Which of 11 crystals with the wurtzite structure comes to a band gap of 0.82 eV, within 0.09 eV, is found by calculating the candidates one after another with revPBE in Quantum ESPRESSO 7.5. These calculations start from structures that had already been relaxed, using PBEsol rather than the method applied here. To guide the choice, the table below gives the mean atomic mass of each candidate, which is known in advance.

<table>
<tr><th>candidate</th><th>mean atomic mass (u)</th></tr>
<tr><td>InSb</td><td>118.3</td></tr>
<tr><td>GaP</td><td>50.3</td></tr>
<tr><td>ZnTe</td><td>96.5</td></tr>
<tr><td>SiC</td><td>20.0</td></tr>
<tr><td>InP</td><td>72.9</td></tr>
<tr><td>InAs</td><td>94.9</td></tr>
<tr><td>InN</td><td>64.4</td></tr>
<tr><td>GaSb</td><td>95.7</td></tr>
<tr><td>ZnO</td><td>40.7</td></tr>
<tr><td>ZnS</td><td>48.7</td></tr>
<tr><td>ZnSe</td><td>72.2</td></tr>
</table>

The choice of candidates is guided by what earlier results show for crystals with the wurtzite structure: a higher mean atomic mass usually comes with a smaller band gap.

The calculation for SiC, the first candidate, gives 2.35 eV. Too high, so we move to a higher mean atomic mass. The choice is InP, whose mean atomic mass is 72.9 u, and its result is 0.82 eV. The target of 0.82 eV has now been reached closely enough, and this crystal ends the search after two runs.